# Selecting a crystal by ionisation energy among films that contain nitrogen

Task: among 13 films that contain nitrogen, find one with an ionisation energy of 4.319 eV (tolerance 0.100 eV). Method: PBE, in CP2K, one candidate per run.

Values of mean nearest-neighbour distance from earlier calculations are as follows.

| candidate | crystal structure | film | mean nearest-neighbour distance (Å) |
|---|---|---|---|
| Al6AsP4N(100) | – | 8 Å, N at the surface | 2.2040 |
| Ge6As2N4O3(110) | – | 9 Å, As at the surface | 1.8822 |
| Si2Ge2AsN3O2(100) | – | 10 Å, As at the surface | 1.7588 |
| Sc2GaN3(010) | Immm | 4.5 Å | 2.1423 |
| ScInN2(11-20) | R-3m | 9.9 Å | 2.1702 |
| GaInN2(010) | Pmc2_1 | 11.8 Å | 2.0107 |
| SrSiN2(010) | P2_1/c | 7.3 Å | 1.9050 |
| YScInN3(110) | I4mm | 7.1 Å | 2.2564 |
| ScN(001) | rock salt | 8.9 Å | 2.1923 |
| In2BN3(110) | – | 11 Å, B at the surface | 1.8635 |
| AlN(001) | rock salt | 10.1 Å | 2.0222 |
| BN(110) | zinc blende | 5.1 Å | 1.4881 |
| GaIn2N3(110) | – | 11 Å, Ga at the surface | 2.0590 |

The choice is guided by earlier results for films that contain nitrogen, in which those with a larger mean nearest-neighbour distance mostly have a lower ionisation energy.

Run 1, ScN(001): 3.580 eV. Too low. Next candidate, smaller in mean nearest-neighbour distance: AlN(001) (2.0222 Å), with 4.764 eV. Linear estimate from the last two results: mean nearest-neighbour distance about 2.0861 Å. Closest remaining candidate: GaIn2N3(110), at 2.0590 Å. Result: 5.585 eV. The result for GaIn2N3(110) moved away from the target, against the rule of thumb. So mean nearest-neighbour distance is not all that counts. The search continues. Since the last result is too high, the next candidate has a larger mean nearest-neighbour distance: ScInN2(11-20), at 2.1702 Å, giving 4.256 eV. The result matches the target 4.319 eV, so this is the crystal looked for. The search stops after four runs.